The goal is a minimum direct gap of 2.248 eV, within 0.020 eV, for TiO2 (I4_1/amd), and the setting we vary is the biaxial strain in the (110) plane. All runs use PBEsol in VASP 6.6.1. Only the settings 0, +1.5, +3 and +4.5 % are available for runs, so the search is limited to these.

A first run at +1.5 % comes out at 2.367 eV.

The value is too high, and one run cannot show which direction helps, so we add a run at +3 %, giving 2.293 eV.

Fitting a straight line through the two most recent results gives about +3.9 %, and the nearest setting, +4.5 %, yields 2.189 eV.

We have to stop here without a match. The settings +3 % and +4.5 % sit next to each other, and their results bracket the target of 2.248 eV, but both miss it by more than the tolerance allows. The better one is +3 %, at 2.293 eV, and a straight line between them crosses the target near +3.6 %.